**Search over strain along [100] under uniaxial stress for a target transverse strain of PdRuSiGe (P2_1)**

The question addressed is at which strain along [100] under uniaxial stress the transverse strain of PdRuSiGe (P2_1) reaches 0.64 %, within 0.06 %. This is answered by PBEsol calculations in VASP 6.6.1. The runs are limited to -1.5, -0.75, +0.75 and +1.5 %, and no other settings can be calculated.

A first run was made at +0.75 %, giving −0.28 %. Because a crystal that is stretched in one direction usually shrinks across it, a value that is too low indicates on which side the next setting should lie. The run is therefore made with −0.75 %. It gives 0.30 %.

According to a straight line through the last two points, the target lies at about −1.63 %. A run at the nearest setting, −1.5 %, yielded 0.62 %. The tolerance is met, so the search is ended here.

A summary of all runs is given below, arranged in the order of their execution.

| strain (%) | transverse strain (%) |
|---|---|
| 0.75 | −0.28 |
| −0.75 | 0.30 |
| −1.5 | 0.62 |